This search determined the share of Se replaced by S at which the density of Ti2TeSe3 (P3m1) equalled 5.18 g/cm³ within 0.10 g/cm³, using PBE+D3(BJ) in GPAW. Calculations could be carried out only at 0, 33.3, 66.7 and 100 %.

The search began at 33.3 %, where the calculation gave 5.35 g/cm³.

The result was too high, and by itself it could not show the direction to take. A run at 66.7 % followed and gave 4.87 g/cm³. No setting met the tolerance. The target of 5.18 g/cm³ fell between the results for the neighbouring settings 33.3 % and 66.7 %, yet both missed it. 33.3 % came closest, at 5.35 g/cm³. Linear interpolation between the two placed the target at about 45 %.